Which of 10 crystals of two elements has a minimum direct gap of 8.3 eV, within 0.3 eV? The minimum direct gap is calculated for one candidate at a time with PBE in Elk 10.4.9. The geometries were taken from a preceding relaxation with rev-vdW-DF2. The table below lists the known mean atomic mass of every candidate.

```
candidate    structure  mean atomic mass (u)
BN            wurtzite                    12
BN                Fmm2                    12
BN         zinc blende                    12
PtS2         CdI2 type                    86
BN           rock salt                    12
WTe2          P6_3/mmc                   146
WSe2          P6_3/mmc                   114
BN            P6_3/mmc                    12
MoSe2         P6_3/mmc                    85
WS2           P6_3/mmc                    83
```

The choice of the next candidate follows a tendency seen in earlier results for crystals of two elements, where a higher mean atomic mass mostly goes with a smaller minimum direct gap.

Starting with WS2, we obtain a minimum direct gap of 1.8 eV.

Because this is too low, the search moves to BN (wurtzite), a crystal with a lower mean atomic mass of 12 u. Its result is 8.3 eV.

With this result, the crystal sought has been found, after two runs in total.